The question is which of 10 crystals of three elements reaches a band gap of 2.3 eV, with a tolerance of 0.3 eV. Candidates are calculated individually with LAK in VASP 6.6.1.

The table lists the formation energy of each candidate, taken from earlier calculations.

```
candidate     structure  formation energy (eV/atom)
VAlB4              Pmmm                       -0.36
TaRuSb     half-Heusler                       -0.48
HfAlPd2        P6_3/mmc                       -0.71
K3SbS4            I-43m                       -1.13
CsSrF3             R-3c                       -3.76
YGaN2              R-3m                       -0.91
InCoF4            P-43m                       -2.29
MoPbO4           I4_1/a                       -2.19
AlBO3              R-3c                       -2.99
Sr3InO            Pm-3m                       -1.46
```

The candidates are crystals of three elements. For such crystals of three elements, earlier results link a higher formation energy with a smaller band gap in most cases. The choice relies on this link.

The first candidate is AlBO3, with a band gap of 7.1 eV.

The value exceeds the target, so the search moves to a higher formation energy. YGaN2, at -0.91 eV/atom, gives 2.2 eV.

The result matches the target of 2.3 eV within the tolerance, so this crystal is the one sought.